The aim is to find the biaxial strain in the (001) plane at which MnSbS2Br (C2/m) has a density of 4.631 g/cm³, to within 0.008 g/cm³. The runs use r2SCAN in VASP 6.6.1. Keep in mind that runs are restricted to -3, -2, -1 and 0 %.

The first run, at -1 %, gives 4.578 g/cm³.

We are too low at the moment. Since stretching a crystal usually lowers its density, -2 % is the sensible next step. It comes out at 4.632 g/cm³.

That matches 4.631 g/cm³ within the tolerance, so no more runs are needed.